Our question is this: which pressure brings the maximum zone-centre phonon frequency without LO shift of ZrHfMo4 (F-43m) to 368.80 cm⁻¹, to within 2.00 cm⁻¹? To find out, we run calculations with PBEsol in the unnamed plane-wave code. The available settings are 0, 5, 10 and 15 GPa, and runs can only be done at these values.

Our first run is at 0 GPa. It gives 338.31 cm⁻¹. Here is what we know so far: the first run used the end of the range, and its value is too low. The remaining settings all lie on one side of it. Trying 10 GPa next, we get 369.07 cm⁻¹. This result is within the tolerance, and we are done after two runs.